**Tuning the volume per atom of YSc (WC type): a search over strain along [0001] under uniaxial stress**

The aim is to find the strain along [0001] under uniaxial stress at which the volume per atom of YSc (WC type) reaches 27.22 Å³, to within 0.02 Å³. This is determined from calculations with PBEsol in VASP 6.6.1. The settings open to calculation are limited to -0.75, 0, +0.75 and +1.5 %.

The search begins at 0 %, which gives 27.35 Å³.

At this stage the result is too high. It is known that stretching a crystal usually gives it more volume, so the search moved to -0.75 %, which gave 27.22 Å³.

The result is within the tolerance, and no further runs are needed.